The search covers 11 crystals of space group P-43m, looking for an effective hole mass of 0.12 mₑ give or take 0.02 mₑ. Each candidate is calculated in turn, with LDA in Quantum ESPRESSO. Relaxation of the structures was done first, with PBEsol.

From earlier calculations, the candidates have the following values of band gap.

| candidate | band gap (eV) |
|---|---|
| ZnCd3S4 | 1.0 |
| Mg3CdS4 | 2.5 |
| Al4AsP3 | 1.2 |
| ZnCd3Se4 | 0.4 |
| ZnCd3Te4 | 0.6 |
| Ga3AlN4 | 2.4 |
| ZrSn3C4 | 1.6 |
| Sc3AlN4 | 2.4 |
| GaAl3N4 | 3.3 |
| GaB3P4 | 0.3 |
| Al4As3P | 1.2 |

Among crystals of space group P-43m, a larger band gap has mostly gone with a larger effective hole mass in earlier results. The search uses this as a guide, within crystals of space group P-43m.

Starting with Ga3AlN4, the result is 0.48 mₑ. Above the target, so the search moves to a smaller band gap. ZrSn3C4, with 1.6 eV, gives 0.71 mₑ. This breaks the rule of thumb, as ZrSn3C4 lies further from the target. Band gap is not everything, so the search carries on. Since the value is too high, ZnCd3Se4 is chosen for its smaller band gap of 0.4 eV. Its result is 0.12 mₑ. This is the crystal that was looked for, so the search ends here.